**Which share of Si replaced by Ge gives Si5SnN8 (Pm) the wanted maximum zone-centre vibration frequency**

The target was a maximum zone-centre vibration frequency of 1108.4 cm⁻¹ for Si5SnN8 (Pm), within 8.0 cm⁻¹, reached by varying the share of Si replaced by Ge. The calculations used r2SCAN in the unnamed plane-wave code. Runs were possible only at 0, 40, 60, 80 and 100 %.

The first run, at 100 %, gave 948.1 cm⁻¹. The search opened at an extreme setting. The value there was under the target, so the next run moved inward to 80 %, which yielded 958.5 cm⁻¹. The direction was right, the step too small. The next run, at 60 %, gave 1009.0 cm⁻¹. From a straight line through the last two points, the target lay at about 21 %. A run at the nearest available setting, 40 %, returned 1027.2 cm⁻¹. The last step went the right way but not far enough, so the next run was at 0 %. It gave 1108.6 cm⁻¹. This was close enough to 1108.4 cm⁻¹ to end the search. In total it took five runs.